At what pressure does the mean nearest-neighbour distance of SrBi (Cmcm) come to 3.365 Å, within 0.010 Å? This is settled by calculations with UPET using PET-OMAD-S. Calculations are available only at 0, 1.5, 3 and 6 GPa, so the answer has to be drawn from these settings.

The search begins at 0 GPa, where the result is 3.387 Å.

The result so far was too high, and since pressure usually brings the atoms closer together, the next run used 3 GPa, which gave 3.291 Å.

Because the target falls between what was found at 0 GPa and at 3 GPa, the search continues at 1.5 GPa, between the two, and obtains 3.334 Å.

The search thus closed without success. Between the adjacent settings 0 GPa and 1.5 GPa the result passes through the target of 3.365 Å, yet neither of them lies within the tolerance. The nearer is 0 GPa, which gives 3.387 Å, and linear interpolation between the two results points to a setting of about 0.6 GPa.